### Identifying, among crystals that contain tin, a crystal with the required band gap

The question is which of 9 crystals that contain tin has a band gap of 0.540 eV, to within 0.090 eV. The band gap is calculated for one candidate at a time with VASP at the PBE level. The geometries used here are those obtained from an earlier relaxation with r2SCAN.

The table below gives the mean atomic mass of each candidate, which is known in advance.

```json
[
  {"candidate": "Li4Cd2GeSnS8", "structure": "Pm", "mean atomic mass (u)": 44},
  {"candidate": "Al3Sn", "structure": "I4/mmm", "mean atomic mass (u)": 50},
  {"candidate": "CdCuSnO3", "structure": "Pmm2", "mean atomic mass (u)": 57},
  {"candidate": "SnSiO4", "structure": "P2_1/c", "mean atomic mass (u)": 35},
  {"candidate": "ZnCdSnO3", "structure": "Pmm2", "mean atomic mass (u)": 57},
  {"candidate": "Sn3N4", "structure": "Fd-3m", "mean atomic mass (u)": 59},
  {"candidate": "Si4GeSn", "structure": "C222_1", "mean atomic mass (u)": 51},
  {"candidate": "HfGe2SnO8", "structure": "I-4", "mean atomic mass (u)": 48},
  {"candidate": "V3Sn", "structure": "Pm-3n", "mean atomic mass (u)": 68}
]
```

The choice is guided by earlier results for crystals that contain tin, in which the band gap is mostly smaller where the mean atomic mass is higher.

We begin with HfGe2SnO8, which gives 2.500 eV. The value lies above the target, and V3Sn, whose mean atomic mass of 68 u is higher, is tried next. The result is 0.000 eV. Being too low, the result points towards a lower mean atomic mass. The choice falls on Sn3N4 (59 u), which gives 0.499 eV. This is the crystal that was looked for, and no further candidates need be examined.